Among 11 crystals that contain antimony, we search for one with a minimum direct gap of 2.185 eV within 0.100 eV, calculating each candidate separately with LDA in VASP 6.6.1. The crystal structures had been relaxed with r2SCAN before these calculations.

For every candidate, the mean atomic mass is known beforehand, as shown below.

| candidate | mean atomic mass (u) |
|---|---|
| NbSbO4 (P2_1/c) | 46.4 |
| BSbO4 (I4_1/amd) | 32.8 |
| Ge3Sb2Te3S3 (Cm) | 85.5 |
| LiWSbO6 (Imma) | 45.4 |
| BaSrSb2O6 (Cm) | 56.4 |
| Sr2Ca2BiSbO (I4mm) | 86.0 |
| Ba4Y2ScSbSe10 (Cm) | 93.5 |
| BaSrCa2Sb2O (I4mm) | 80.7 |
| NaSbO3 (R-3) | 38.5 |
| Al5Sb2As3 (Imm2) | 60.3 |
| Al3GaSb4 (R3m) | 79.7 |

The next candidate was chosen using a trend from earlier results for crystals that contain antimony: a higher mean atomic mass mostly goes with a smaller minimum direct gap. We start with Al3GaSb4, which gives a minimum direct gap of 0.479 eV. The value lies below the target. The next candidate, NaSbO3, has a lower mean atomic mass of 38.5 u and gives 3.007 eV. A linear estimate from the last two results points to a mean atomic mass of about 51.9 u. The closest remaining candidate is BaSrSb2O6, with 56.4 u, which gives 1.763 eV. The last two results give a linear estimate of about 50.3 u for the mean atomic mass. Among the candidates left, NbSbO4 is closest with 46.4 u, and its result is 2.156 eV. The result matches the target of 2.185 eV within the tolerance, so this crystal is the one sought.